The electron affinity of ZrHfSe2S2 (single layer) is to be brought to 5.288 eV, within 0.005 eV, by adjusting the biaxial strain in its plane. Each run is a PBEsol calculation in VASP 6.6.1. All structures used here had first been relaxed with PBE. The available runs are limited to the settings -1.5, -0.75, 0, +0.75 and +1.5 %.

At +0.75 %, the starting point, the result is 5.234 eV. The result lies below the target. To learn which way to go, a second calculation is made at -0.75 %, giving 5.287 eV. The result meets the target within the tolerance, and the search stops here, after two runs.